Target: a mean nearest-neighbour distance of 2.188 Å for ZrHfTiN3 (P3m1), give or take 0.002 Å. The setting to find is the biaxial strain in the (0001) plane. Calculations are done with PBEsol in SIESTA 5.4.2. The available settings are -1.6, -0.8, 0, +0.8 and +1.6 %. There are no runs at any other setting.

The first run is at 0 % and gives 2.204 Å. We know that stretching a crystal usually moves its atoms apart. With the current value too high, that points to −0.8 %, and the run there gives 2.196 Å. Draw a straight line through the last two points: it hits the target near −1.60 %. We take −1.6 %, the closest setting, and get 2.187 Å. That is within the tolerance, so the search stops here.